To find the strain along [010] under uniaxial stress at which Ni2SiGe (P2_1/m) attains a volume per atom of 12.985 Å³, within 0.006 Å³, we performed a series of PBE calculations with VASP. Since runs are possible only at -2, -1, 0, +1 and +2 %, the answer is restricted to these values.

An initial calculation at 0 % yields 12.997 Å³. It is known that stretching a crystal usually gives it more volume. As the current result was too high, this pointed to −2 % as the next setting, and the run there gave 12.954 Å³.

From a linear estimate through the previous two runs, the target should lie at about −0.6 %. The closest setting that can be used is −1 %, and it gives 12.967 Å³. No available setting reached the target of 12.985 Å³ within the tolerance. Although it lies between the results for the adjacent settings −1 % and 0 %, both miss it, with 0 % coming closest at 12.997 Å³. A straight line between the two results would reach the target at about −0.4 %.